**Search among crystals that contain arsenic for a target density of states near the Fermi level**

Goal: find among 14 crystals that contain arsenic a crystal whose density of states near the Fermi level is 0.260 states/eV per atom, within 0.020 states/eV per atom. Each candidate was calculated separately with MS2 in GPAW. The crystal structures had been relaxed with r2SCAN before these calculations.

The table below gives the known mean atomic mass of each candidate.

| candidate | structure | mean atomic mass (u) |
|---|---|---|
| NaTaAs2 | R-3m | 88 |
| Ga3AsN2 | P3m1 | 52 |
| InB2As3 | P3m1 | 60 |
| Al2SbAs | P4/mmm | 63 |
| BaCaPd4As4 | I4/mmm | 90 |
| InAs | NiAs type | 95 |
| Ce2GaSb4As | I4mm | 114 |
| Ta2AsP | Imm2 | 117 |
| AlBSbAs | R3m | 59 |
| Cu3AsS4 | P-43m | 49 |
| InAs | rock salt | 95 |
| Ta3As5 | P4/mmm | 115 |
| As2SeO2 | I4/mmm | 52 |
| BaCu2As2 | I4/mmm | 83 |

Among crystals that contain arsenic, a higher mean atomic mass had mostly gone with a higher density of states near the Fermi level in earlier results, and we chose candidates accordingly.

For Ta3As5, the first candidate, the result was 0.705 states/eV per atom. The value was above the target. We moved to a lower mean atomic mass and took Al2SbAs (63 u), which gave 0.509 states/eV per atom. Since the result was too high, we chose Cu3AsS4, with a lower mean atomic mass (49 u). Its result was 0.263 states/eV per atom. So this was the crystal in question, found after three runs.